Candidates: 10 crystals of space group P-31m. Wanted: a lattice parameter a of 6.408 Å, allowing 0.080 Å. Each is calculated in turn with MACE-MPA-0+D3(BJ) in MACE. Each candidate's mean atomic mass, known beforehand, is listed below.

| candidate | mean atomic mass (u) |
|---|---|
| SiBiTe3 | 124 |
| SrBi2O6 | 67 |
| BiBr3 | 112 |
| GeSn2Se6 | 87 |
| BaCaSb4O12 | 48 |
| GeBiTe3 | 133 |
| ScInCu2O4 | 44 |
| CaSb2O6 | 42 |
| GaSiO3 | 29 |
| YSiTe3 | 100 |

In earlier results for crystals of space group P-31m, a larger lattice parameter a was mostly found together with a higher mean atomic mass. This steers the choice.

For GeBiTe3, taken first, the calculated lattice parameter a is 7.348 Å. Too high, so next a crystal with a lower mean atomic mass: YSiTe3 (mean atomic mass 100 u), which gives 7.140 Å. That is above the target. Moved to a lower mean atomic mass with SrBi2O6, at 67 u. Result: 5.601 Å. From a linear estimate the target should lie at a mean atomic mass of about 84 u. The nearest candidate still untried is GeSn2Se6, at 87 u, which gives 6.490 Å. Search closed without a match. Going by the results so far and the rule used to guide the search, the crystal sought should have a mean atomic mass between 67 u and 87 u, but none of the untried candidates falls in that range. Closest result: GeSn2Se6, at 6.490 Å.